The question is which of 12 crystals that contain indium has a longitudinal speed of sound of 3.71 km/s, within 0.10 km/s. I calculate the longitudinal speed of sound with PET-OMAD-S in UPET, one candidate at a time. Earlier calculations give the mean nearest-neighbour distance for each candidate, as follows.

\begin{tabular}{lrr}
\hline
candidate & structure & mean nearest-neighbour distance (Å) \\
\hline
Al3Ga6InSb2P12 & C2 & 2.3779 \\
Li2GaInTe4 & I-4 & 2.6730 \\
GaIn4P5 & I-4m2 & 2.4951 \\
In4As3P & Pmm2 & 2.5937 \\
AlIn5N6 & P3m1 & 2.0863 \\
AlIn2As3 & I-4m2 & 2.5525 \\
InCuO2 & P6\_3/mmc & 1.9121 \\
ZnIn2Se4 & I-4 & 2.5021 \\
MgIn4CdTe8 & F-43m & 2.8511 \\
AlGa2InAs4 & P-4m2 & 2.4832 \\
Al3InP4 & R3m & 2.3835 \\
Ga2InAs3 & I-4m2 & 2.4922 \\
\hline
\end{tabular}

Earlier results for crystals that contain indium show that those with a larger mean nearest-neighbour distance mostly have a lower longitudinal speed of sound. This relation guides the choice among the candidates. The first calculation, for InCuO2, gives a longitudinal speed of sound of 5.22 km/s. Since the result is above the target, I picked a crystal with a larger mean nearest-neighbour distance: Al3Ga6InSb2P12, at 2.3779 Å. It gives 5.03 km/s. Above the target, so next comes Li2GaInTe4, whose mean nearest-neighbour distance is larger at 2.6730 Å. It gives 2.99 km/s. A straight line through the last two points gives a target mean nearest-neighbour distance of roughly 2.5688 Å. Among those left, AlIn2As3 is closest at 2.5525 Å, and its result is 4.31 km/s. Linear estimate from the last two results: a mean nearest-neighbour distance of about 2.6073 Å. Nearest remaining candidate: In4As3P, with 2.5937 Å. Result: 4.11 km/s. Search status: ended without a candidate. The guiding rule, applied to the results so far, places the wanted mean nearest-neighbour distance between 2.5937 Å and 2.6730 Å. None of the candidates I have not yet tried lies in that window. For reference, the closest value I obtained was 4.11 km/s, for In4As3P.